**Lattice parameter a of KNaZn2F6 (Fm-3m) as a function of pressure**

At which pressure does the lattice parameter a of KNaZn2F6 (Fm-3m) come to 7.79 Å, within 0.02 Å? The question is addressed by calculations with PBE+D3(BJ), carried out in Quantum ESPRESSO 7.5. Calculations are available only at 0, 3, 6, 9 and 12 GPa, so the question can be answered only for these settings.

At 0 GPa, the initial calculation yields 8.12 Å. As the result is too high and pressure usually shortens the lattice parameters, the search moves to 3 GPa. That run gives 8.02 Å.

A linear estimate based on the last two results gives about 9.9 GPa. At 9 GPa, the nearest available setting, the value is 7.87 Å. The last two runs, joined by a straight line, point to roughly 12.2 GPa. Since 12 GPa is the nearest setting available, it is calculated next and gives 7.80 Å. In total four runs were needed, as this result falls within the tolerance.